Task: among 10 crystals that contain aluminium, find one with an effective hole mass of 0.71 mₑ, within 0.02 mₑ. I compute one candidate at a time, using LDA in SIESTA 5.4.2. All structures had been relaxed with r2SCAN first.

From previous calculations, the candidates have the following minimum direct gaps:

| candidate | structure | minimum direct gap (eV) |
|---|---|---|
| Al4Ga2Sb5As | Cm | 0.42 |
| Al4CdAs4Te | R3m | 0.65 |
| AlBN2 | Pca2_1 | 4.47 |
| Y2Al3BN6 | Cm | 2.30 |
| Al2In3P5 | R3m | 1.14 |
| Al4CdAs4S | R3m | 1.49 |
| Al4GaP4N | Imm2 | 0.60 |
| Sc2AlBN4 | Pm | 1.97 |
| CdAl2O4 | spinel | 2.77 |
| Al3Ga2As5 | R3m | 0.96 |

My choice follows earlier results for crystals that contain aluminium, in which the effective hole mass is mostly larger where the minimum direct gap is larger.

1. Starting with Al2In3P5: 0.22 mₑ.
2. Too low a result was obtained, and the next candidate, CdAl2O4, was picked for its larger minimum direct gap of 2.77 eV. Its result is 0.72 mₑ.

This crystal fits, which ends the search.